Objective: identify which of 8 crystals of space group Fmm2 has a lattice parameter b of 8.4946 Å, within 0.0600 Å. The lattice parameter b is calculated with PBEsol in the unnamed code, one candidate at a time.

Known mean atomic mass for all candidates:

```
candidate      mean atomic mass (u)
CuAg6Pd5Sn4                   107.4
Ca2Zr2S3O3                     40.7
Ca2Hf2S3O3                     58.1
Ba2CaTi4PbO12                  45.3
Ca2Ti2S5O                      35.2
Ca2Ti2S3O3                     32.0
Ca2V2S3O3                      32.6
Ca2Ti2SO5                      28.8
```

Earlier results for crystals of space group Fmm2 show that a higher mean atomic mass mostly goes with a larger lattice parameter b. This guides the choice among crystals of space group Fmm2.

Ca2Hf2S3O3 is calculated first. Its lattice parameter b is 10.1289 Å. To bring the value down, a crystal with a lower mean atomic mass is taken: Ca2Ti2SO5, at 28.8 u. Its result is 8.5104 Å. This crystal satisfies the requirement, so no further candidates are checked. Total: two runs.